# Finding the pressure that gives Ag (fcc) a chosen mean nearest-neighbour distance

The aim is to find the pressure that gives Ag (fcc) a mean nearest-neighbour distance of 2.8369 Å, to within 0.0020 Å. Runs with PBEsol in VASP settle the question. Runs are available only at the following settings: 0, 2, 4 and 6 GPa.

The first calculation is done at 0 GPa and comes out at 2.8656 Å.
At this point the value is too high. We know that pressure usually brings the atoms closer together. Following that, the next choice is 4 GPa, and the result is 2.8363 Å.
This meets the target: 4 GPa, with 2.8363 Å.